## Search for the share of Ru replaced by Ir at which RuSe2 (Pa-3) reaches a given density

The search looks for the share of Ru replaced by Ir that brings the density of RuSe2 (Pa-3) to 8.9 g/cm³ within 0.1 g/cm³, using LDA calculations in SIESTA. Runs are possible only at 0, 25, 50, 75 and 100 %.

Run 1 at 50 %: 9.5 g/cm³. This is too high, and one run does not show which way to go, so a second run is made at 100 %. It gives 10.7 g/cm³.

A straight line through the last two runs reaches the target at about 25 %. The nearest available setting, 25 %, gives 8.9 g/cm³. This is within the tolerance, so the search ends.